We determine, with PET-OMAD-S in UPET, the pressure at which Hf4Co7Ge6 (Im-3m) attains a volume per atom of 13.491 Å³ to within 0.030 Å³. The accessible settings are restricted to 0, 2.5, 5 and 7.5 GPa.

We begin at 0 GPa and obtain 13.664 Å³.

The result so far is too high. Given that pressure lowers the volume per atom, 2.5 GPa is run next and yields 13.479 Å³.

After two runs, the result at 2.5 GPa, 13.479 Å³, matches the target.

Interpolation between the runs places exactly 13.491 Å³ at about 2.34 GPa.